Biaxial strain in the (001) plane required for a given volume per atom of BaSrTi2O6 (Fm-3m)

Question: at which biaxial strain in the (001) plane does the volume per atom of BaSrTi2O6 (Fm-3m) reach 12.19 Å³, within 0.03 Å³? Calculations with rigid-ion Morse in LAMMPS are used to answer it. For this search, runs are limited to -2.4, -1.2, 0, +1.2 and +2.4 %.

Run 1 is made at −1.2 %. Result: 12.33 Å³. The current value is too high. Since stretching a crystal usually gives it more volume, the next run moves to −2.4 %, which gives 12.20 Å³. This meets the target of 12.19 Å³ within the tolerance, and the search is complete after two runs.